## Biaxial strain in the (0001) plane as a means of setting the volume per atom of TiTe2 (CdI2 type)

Using VASP and r2SCAN+D3(BJ), a series of runs was performed on TiTe2 (CdI2 type) to locate the biaxial strain in the (0001) plane at which its volume per atom equals 26.47 Å³ within 0.03 Å³. Results can be obtained at -2.4, -1.6, -0.8 and 0 %, but not at intermediate or further settings.

The first run, at 0 %, gives 26.98 Å³.

So far the value is too high. It is known that stretching a crystal usually gives it more volume. The search therefore continues with -1.6 %, and the result is 26.49 Å³.

This value meets the target within the tolerance, and the search is therefore complete.